## Search among films with (100) faces for a given net spin moment per atom

The search covers 9 films with (100) faces and looks for a net spin moment per atom of 0.21 μB within 0.02 μB. Each candidate is calculated in turn with r2SCAN in the unnamed plane-wave code.

Each candidate's mean nearest-neighbour distance, as obtained in earlier calculations, is given here.

```
candidate          crystal structure                     film  mean nearest-neighbour distance (Å)
MnGaNi2(100)                       –   8 Å, Mn at the surface                                2.465
NiAsO4(100)                   I4_1md                    9.3 Å                                1.805
CaVO3(100)                      Pnma                   10.6 Å                                1.928
TiTa3NbC5(100)                     –   9 Å, Ti at the surface                                2.094
VNi4Si2Ge(100)                     –    9 Å, V at the surface                                2.316
Zr3FeCo2B3C3(100)                  –  10 Å, Fe at the surface                                1.814
ScMnGa2Ni4(100)                    –   8 Å, Sc at the surface                                2.469
CaRuO3(100)                     Pnma                    5.5 Å                                1.970
Mg4NiO5(100)                    C2/m                   12.8 Å                                2.006
```

The choice is guided by earlier results for films with (100) faces: a larger mean nearest-neighbour distance there mostly comes with a larger net spin moment per atom.

1. Zr3FeCo2B3C3(100) comes first and gives 0.14 μB.
2. To raise the result, CaRuO3(100) is tried, with a larger mean nearest-neighbour distance of 1.970 Å. It gives 0.40 μB.
3. The result lies above the target, so the search moves to a smaller mean nearest-neighbour distance. CaVO3(100), at 1.928 Å, gives 0.20 μB.

With this crystal the target 0.21 μB is met, and the search ends after three runs.